Here is our question. Which of 10 crystals of space group Imm2 that contain phosphorus has a minimum optical phonon frequency of 60.90 cm⁻¹, within 5.00 cm⁻¹? We calculate the minimum optical phonon frequency for one candidate at a time, using PET-OMat-S in UPET 0.3.1.

We already know the bulk modulus for every candidate from earlier calculations. Here they are.

| candidate | bulk modulus (GPa) |
|---|---|
| GaIn2SbP2 | 53 |
| Al3As2P | 72 |
| Al5AsP3N | 90 |
| TaNbMo2P4 | 197 |
| Ga5AsP3N | 82 |
| In5AsP3N | 63 |
| Ga2InSbP2 | 57 |
| Al3PN2 | 137 |
| HfMoP2 | 170 |
| NbVP2 | 166 |

Earlier work on crystals of space group Imm2 that contain phosphorus gives us a hint. If the bulk modulus is higher, the minimum optical phonon frequency is mostly higher as well. We follow this hint when choosing.

The first candidate is Al5AsP3N. Its minimum optical phonon frequency comes out as 81.82 cm⁻¹. The result is above what we want. We turn to Al3As2P, which has a lower bulk modulus of 72 GPa. Its calculation gives 94.98 cm⁻¹. With Al3As2P, we got further from the target. The rule of thumb did not work here. Other things besides the bulk modulus matter. The search goes on. Since we're above the target, we try GaIn2SbP2, with its lower bulk modulus of 53 GPa. It gives 60.36 cm⁻¹. Here we have found the crystal we were looking for. No more candidates need checking.